Question: at which biaxial strain in the (0001) plane does the band gap of AlGa3O6 (R3) reach 2.65 eV, within 0.03 eV? Calculations with PBE in VASP are used to answer it. Only the following settings can be checked: -1, 0, +1 and +2 %.

First, at 0 %: 3.00 eV.

Since the value is too high and the direction is not yet known, a second run was made at +2 %. It gives 2.64 eV. This lies within tolerance of the target of 2.65 eV, and the search ends after two runs.